This page records a search for the biaxial strain in the (0001) plane that brings the volume per atom of SrCeO3 (P3m1) to 15.663 Å³ (tolerance 0.010 Å³), using r2SCAN in VASP 6.6.1. Runs are possible at 0, +0.8, +1.6 and +2.4 % and at no other settings.

I began with +0.8 % and got 15.472 Å³. The result so far is too low. Since stretching a crystal usually gives it more volume, I moved to +1.6 %, which gives 15.572 Å³. A straight line through the last two runs reaches the target at about +2.33 %. The nearest setting available is +2.4 %, which gives 15.665 Å³. This lies within the tolerance, which ends the search after three runs.